The aim here is to identify, among 8 crystals of space group Cmmm that contain hydrogen, a crystal whose formation energy equals -0.084 eV/atom within 0.020 eV/atom. Candidates are calculated one after another with PBEsol in VASP.

Previous calculations supply the following values of the volume per atom for the candidates.

| candidate | volume per atom (Å³) |
|---|---|
| Mg2NiH4 | 8.982 |
| ZrCoH2 | 8.474 |
| ZrNiH2 | 8.659 |
| NaMnH4 | 9.925 |
| Cd2NiH4 | 9.923 |
| ZrFeH2 | 8.557 |
| FeSnH2 | 10.008 |
| RbKAl2H8 | 11.838 |

Previous results for crystals of space group Cmmm that contain hydrogen indicate that the formation energy is mostly higher where the volume per atom is larger. This relation informs the selection. ZrNiH2 is calculated first and gives -0.436 eV/atom. To raise the result, the search moves to a larger volume per atom, selecting FeSnH2 (10.008 Å³). The value obtained is 0.467 eV/atom. On a linear estimate, the target should be met at a volume per atom near 9.185 Å³. Mg2NiH4, with a volume per atom of 8.982 Å³, is the nearest of the remaining crystals and gives -0.217 eV/atom. This result is too low, so a crystal with a larger volume per atom is taken next: Cd2NiH4, with a volume per atom of 9.923 Å³. It gives 0.111 eV/atom. On the basis of the results obtained so far and the criterion that guided the search, the desired crystal would be expected to have a volume per atom between 8.982 Å³ and 9.923 Å³. None of the remaining candidates falls within this interval, and the search therefore ends without a match. The closest result was that of Mg2NiH4, at -0.217 eV/atom.